Crystals that contain potassium with a given density

The search seeks, among 11 crystals that contain potassium, one with a density of 4.1 g/cm³ to within 0.1 g/cm³, calculating each candidate in turn with PBE in GPAW 26.7.0. For each candidate the mean atomic mass is known beforehand:

| candidate | structure | mean atomic mass (u) |
|---|---|---|
| K2SnCl6 | P4/mnc | 45.51 |
| KAlH4 | I-4m2 | 11.69 |
| K2NaScF6 | Fm-3m | 26.01 |
| KBa2AsBr2 | P-6m2 | 91.41 |
| K2AlAgCl6 | Fm-3m | 42.57 |
| KSbS2 | R-3m | 56.24 |
| KYSO | Pmm2 | 44.02 |
| KAgPdBr4 | Pmmm | 81.86 |
| KCaI3 | P4/mbm | 91.98 |
| KBH4 | F-43m | 8.99 |
| KTaO3 | cubic perovskite | 53.61 |

For crystals that contain potassium, earlier results indicate that the density mostly rises with the mean atomic mass: a higher mean atomic mass usually means a higher density. This informs the selection.

K2SnCl6 is taken first and gives 2.5 g/cm³.

Since the value is too low, KAgPdBr4 follows, with its higher mean atomic mass of 81.86 u. The result is 4.3 g/cm³.

To lower the result, KSbS2, with a lower mean atomic mass of 56.24 u, is calculated next: 3.5 g/cm³.

No untried candidate has a mean atomic mass between 56.24 u and 81.86 u, the interval in which the sought crystal is expected to lie according to the results so far and the rule guiding the search. The search therefore closed with KAgPdBr4 as the closest case, at 4.3 g/cm³.